### Hf4Co4Ge7 (I4/mmm): adjusting biaxial strain in the (001) plane to reach a set in-plane stress

Task: find the biaxial strain in the (001) plane at which the in-plane stress of Hf4Co4Ge7 (I4/mmm) reaches -2.1 GPa, within 0.4 GPa. Calculations with PET-OMat-S in UPET 0.3.1 answer this. The available settings are -1, -0.5, +0.5 and +1 %, and nothing in between can be run.

Run one: +1 %, giving 3.4 GPa.
Because more stretching needs more tensile stress, a value that is too high calls for a move toward +0.5 %. There the result is 1.7 GPa.
Drawing a straight line through the last two results puts the target at about -0.62 %. The run at -0.5 %, the nearest setting, gives -1.8 GPa.
This lies within the tolerance. Done in three runs.

For reference, the runs in the order they were carried out:

| strain (%) | in-plane stress (GPa) |
|---|---|
| 1 | 3.4 |
| 0.5 | 1.7 |
| -0.5 | -1.8 |